Among 13 crystals of space group Pbcn, the search looks for a formation energy of −1.63 eV/atom, within 0.10 eV/atom. Each candidate is calculated in turn with PBEsol in GPAW.

The table gives the known mean atomic mass for every candidate.

| candidate | mean atomic mass (u) |
|---|---|
| Ta2C | 125 |
| Mo2C | 68 |
| TiO2 | 27 |
| Al2O3 | 20 |
| ZrO2 | 41 |
| TaAlO4 | 45 |
| Ir2Se3 | 124 |
| SnO2 | 50 |
| CdCl2 | 61 |
| W2C | 127 |
| In2O3 | 56 |
| NbVO4 | 35 |
| GeO2 | 35 |

Guide for crystals of space group Pbcn, from earlier results: a higher mean atomic mass mostly comes with a higher formation energy.

First: SnO2, with a formation energy of −1.75 eV/atom.

Too low, so next is CdCl2, with its higher mean atomic mass (61 u). It comes out at −1.12 eV/atom.

On a straight line through the last two points, the target lies near a mean atomic mass of 52 u. In2O3 (56 u) is nearest and yields −1.62 eV/atom.

That matches the target of −1.63 eV/atom, so this is the crystal sought. The search ends after three runs.